**Search among crystals of space group Pm that contain sulfur for a given Debye temperature**

A Debye temperature of 312.99 K, within 6.00 K, is the target for a search among 12 crystals of space group Pm that contain sulfur. The calculations use SevenNet-l3i5 in SevenNet 0.13.0, one candidate after another. The table gives the mean nearest-neighbour distance of the candidates, known from earlier calculations.

| candidate | mean nearest-neighbour distance (Å) |
|---|---|
| Zn2Pb2Se3S | 2.5497 |
| ZnCd5Se5S | 2.5976 |
| Fe2TeS3 | 2.2769 |
| Ge3SnTe2S2 | 2.6342 |
| In2Ag2S3O | 2.3427 |
| Zn6Be2TeSeS6 | 2.3218 |
| Zn2Cd2Se3S | 2.4849 |
| ZnCd3Te2SeS | 2.6013 |
| Zn2Hg2Se3S | 2.4935 |
| La8SeS7O4 | 2.5894 |
| Fe2Te3S | 2.3858 |
| SrPbS2O6 | 1.7693 |

Among crystals of space group Pm that contain sulfur, a larger mean nearest-neighbour distance has mostly gone with a lower Debye temperature in earlier results, and the search uses this as a guide.

The calculation for Ge3SnTe2S2 comes first and yields 149.03 K. Too low, so the search moves to a smaller mean nearest-neighbour distance. The choice is Fe2TeS3, with 2.2769 Å, which gives 397.62 K. A straight line through the last two results puts the target at a mean nearest-neighbour distance of about 2.3985 Å. Of the crystals left, Fe2Te3S comes nearest (2.3858 Å) and gives 271.75 K. A straight line through the two latest results gives about 2.3501 Å for the mean nearest-neighbour distance. The nearest candidate left, In2Ag2S3O at 2.3427 Å, gives 208.40 K. For In2Ag2S3O, the result moved the wrong way. The mean nearest-neighbour distance is therefore not the only guide. Since the value lies below the target, Zn6Be2TeSeS6 is chosen next for its smaller mean nearest-neighbour distance of 2.3218 Å. It yields 312.81 K. This is the crystal that was looked for, and the search stops here.